Tuning the volume per atom of Ta2NbSi6 (C222) through the biaxial strain in the (100) plane

This section searches for the biaxial strain in the (100) plane at which Ta2NbSi6 (C222) has a volume per atom of 14.88 Å³, within 0.04 Å³. The runs use PBE in GPAW 26.7.0. No values are stored for settings other than -1.6, -0.8, 0, +0.8 and +1.6 %.

The first run, at -1.6 %, gives 14.35 Å³. It is known that stretching a crystal usually gives it more volume. With the current value too low, the next setting is -0.8 %, and it gives 14.53 Å³. A linear estimate from the previous two runs gives about +0.76 %. Next comes +0.8 %, the nearest available setting, with 14.90 Å³. This is within the tolerance, so the search ends here.

For reference, the runs described above appear in the following table in the sequence in which they were performed.

```
strain (%)  volume per atom (Å³)
-1.6                       14.35
-0.8                       14.53
0.8                        14.90
```